## Search over strain along [010] under uniaxial stress for a target minimum direct gap of AlInO3 (Cc)

The minimum direct gap of AlInO3 (Cc) was to be brought to 2.26 eV, within 0.01 eV, by choice of the strain along [010] under uniaxial stress. The runs used PBE in Quantum ESPRESSO. Only the settings -1.5, 0, +1.5 and +3 % were available for the runs.

A first run at 0 % gave 2.29 eV.

The value was too high. With only one run, the direction was unknown, so a second run followed at -1.5 %, giving 2.31 eV.

The direction was wrong. The next run was placed on the other side, at +1.5 %, and gave 2.26 eV.

Target met: 2.26 eV at +1.5 %, after three runs.